Screening crystals that contain arsenic for a target estimated Vickers hardness

This search looks for a crystal with an estimated Vickers hardness of 4.40 GPa, within 0.10 GPa, among 13 crystals that contain arsenic. Each candidate is calculated separately with PET-OMat-S as implemented in UPET 0.3.1. Earlier calculations give the following values of formation energy for the candidates.

```
candidate       structure  formation energy (eV/atom)
Ga6Sb3As2P             Pm                       -0.21
Al2Ga2SbAs2P         Ama2                       -0.34
Al2InAsN2           I-4m2                       -0.40
Ga5As4N              Imm2                       -0.24
In6SbAs5             P3m1                       -0.20
Ga5AsN4               R3m                       -0.28
Al3Ga2In3As2P6         P1                       -0.39
Al8As7P              Pmm2                       -0.50
Al3AsP2             I-4m2                       -0.57
In4SbAsP2              Pm                       -0.16
Al5Ga6InSb9As3         Cm                       -0.19
Al2InSb2As          I-4m2                       -0.20
In3B2As5              R3m                        0.19
```

For crystals that contain arsenic, earlier results indicate that the estimated Vickers hardness is mostly lower where the formation energy is higher. This trend is used to select the next candidate.

In4SbAsP2 is calculated first. Its estimated Vickers hardness is 3.82 GPa.

As the result lies below the target, Ga6Sb3As2P is chosen next for its lower formation energy of -0.21 eV/atom. It yields 4.92 GPa.

Joining the two latest results by a straight line gives a formation energy of roughly -0.19 eV/atom for the target. Among those left, Al5Ga6InSb9As3, with -0.19 eV/atom, lies nearest. Its result is 4.38 GPa.

This lies within the tolerance, which identifies this crystal as the one sought.